The search covers 9 crystals of space group P4_2/mnm that contain oxygen. Goal: a density of 4.77 g/cm³, within 0.10 g/cm³. Each candidate is run separately with r2SCAN in VASP.

For all candidates, the mean atomic mass is available beforehand:

| candidate | mean atomic mass (u) |
|---|---|
| ZnO | 40.7 |
| AsO2 | 35.6 |
| Nb2MoO6 | 42.0 |
| Ta2CuO6 | 57.9 |
| CuBi2O6 | 64.2 |
| HgBi2O6 | 79.4 |
| Ta2ZnO6 | 58.1 |
| VO2 | 27.6 |
| MgO | 20.2 |

Earlier results for crystals of space group P4_2/mnm that contain oxygen show that a higher mean atomic mass mostly goes with a higher density. This guides the choice.

The first candidate is Ta2CuO6. Its density comes out as 8.41 g/cm³. The last result is above the target, so the search moves to a lower mean atomic mass. VO2, with 27.6 u, gives 4.76 g/cm³. That matches 4.77 g/cm³ within the tolerance, so this is the crystal.